**Selection of a crystal with a target electron affinity from films with (0001) faces**

An electron affinity of 4.577 eV, within 0.200 eV, is the target of this search among 10 films with (0001) faces. For each candidate, the electron affinity is obtained from a separate r2SCAN calculation in VASP 6.6.1. Relaxed structures from PBE served as input for the calculations reported here. Below, each candidate is listed with its band gap from earlier calculations.

| candidate | crystal structure | film | band gap (eV) |
|---|---|---|---|
| Al2O3(0001) | R-3c | 8.7 Å | 5.48 |
| MgSiO3(0001) | R-3 | 9.2 Å | 4.73 |
| Ge4H(0001) | – | 13 Å, H-capped, H at the surface | 0.25 |
| GeO2(0001) | P3_121 | 5.8 Å | 2.50 |
| Sn3N4(0001) | P6_3/m | 8.7 Å | 0.15 |
| MgO(0001) | P6_3/mmc | 6.3 Å | 3.89 |
| Ge3Cl(0001) | – | 10 Å, H-capped, Cl at the surface | 0.23 |
| In2S3(0001) | R-3c | 11.9 Å | 1.25 |
| Si2SO3(0001) | – | 7 Å, S at the surface | 3.30 |
| K3P(0001) | P6_3/mmc | 15.2 Å | 0.51 |

Earlier results for films with (0001) faces show that those with a larger band gap mostly have a smaller electron affinity. This is used to guide the choice of candidates.

The first candidate is GeO2(0001), for which an electron affinity of 6.071 eV is obtained. The last result exceeds the target. A candidate with a larger band gap is therefore calculated: MgO(0001) (3.89 eV), which yields 1.938 eV. Drawing a straight line through the last two points, the target should sit near a band gap of 3.00 eV. Si2SO3(0001) is nearest among those left, with 3.30 eV, and comes out at 4.153 eV. The search was concluded without a match after three runs. Based on the results obtained and the rule used to guide the search, the sought crystal is expected to have a band gap between 2.50 eV and 3.30 eV, but none of the untried candidates falls within this range. The closest result was obtained for Si2SO3(0001), with 4.153 eV.